**Which biaxial strain in the (0001) plane gives Co3Ni4Cu3 (P3m1) the wanted in-plane stress**

We searched for the biaxial strain in the (0001) plane that gave Co3Ni4Cu3 (P3m1) an in-plane stress of -10.139 GPa, within 0.900 GPa. The calculations used r2SCAN in the unnamed code. The available settings were -2, -1, +1 and +2 %. No others could be used.

First we tried +2 %. That gave 7.963 GPa. So far the result was too high. It is known that more stretching needs more tensile stress. That pointed to -1 % as the next setting. The run gave -4.845 GPa.

The linear estimate from the last two runs was about -2.2 %. The nearest setting we could use was -2 %. There the value was -10.339 GPa. This was within the tolerance. The search stopped.